We determine the biaxial strain in the plane normal to [111] at which the pressure of Ge (diamond) reaches 2.7 GPa to within 0.2 GPa, using LDA calculations in the unnamed code. The settings considered here are limited to -2.5, -2.08, -1.67, -1.25, -0.83, -0.42, +0.42, +0.83, +1.25, +1.67, +2.08 and +2.5 %.

A first run is performed at -0.83 % and gives 1.0 GPa.

The result to date is too low. It is established that stretching a crystal lowers the pressure in it, so the search continues with -1.25 %, for which a value of 1.5 GPa is obtained.

A straight line through the last two runs reaches the target at approximately -2.26 %. The nearest available setting, -2.08 %, gives 2.6 GPa.

The result agrees with 2.7 GPa to within the tolerance, so the search ends here, after three runs in total.